# Searching films with (0001) faces for a given ionisation energy

Which of 11 films with (0001) faces has an ionisation energy of 5.05 eV, within 0.20 eV? The ionisation energy is calculated with r2SCAN in VASP 6.6.1, one candidate at a time.

We begin from earlier calculations, which give the following band gap for the candidates.

\begin{tabular}{lrrr}
\hline
candidate & crystal structure & film & band gap (eV) \\
\hline
GeO2(0001) & P3\_221 & 7.6 Å & 3.399 \\
Si3As3N(0001) & P6\_3/m & 7.7 Å & 0.779 \\
LuOF(0001) & R-3m & 12.4 Å & 5.059 \\
B6P(0001) & R-3m & 7.9 Å & 1.465 \\
GaP(0001) & R-3m & 6.4 Å & 2.145 \\
TiZnO3(0001) & R-3 & 4.6 Å & 3.293 \\
Sn(0001) & P6\_3/mmc & 15.1 Å, H-capped & 0.167 \\
BeF2(0001) & P3\_121 & 12.2 Å & 7.924 \\
Ge(0001) & P6\_3/mmc & 6.6 Å, H-capped & 0.821 \\
In2O3(0001) & R-3c & 9.8 Å & 1.919 \\
SiGe(0001) & P-6m2 & 6.5 Å, H-capped & 1.287 \\
\hline
\end{tabular}

For films with (0001) faces, earlier results show that band gap and ionisation energy mostly rise together: a larger band gap usually means a higher ionisation energy. The choice follows from this.

Our first choice is TiZnO3(0001), and its ionisation energy is 6.18 eV. To bring the value down, we pick a crystal whose band gap is smaller: In2O3(0001), at 1.919 eV. The result is 6.54 eV. The result for In2O3(0001) moved away from the target, against the rule of thumb, so the band gap is not all that counts. The search continues. To bring the value down, we pick a crystal whose band gap is smaller: Si3As3N(0001), at 0.779 eV. The result is 4.97 eV. This crystal meets the target of 5.05 eV within the tolerance, so it is the one we wanted.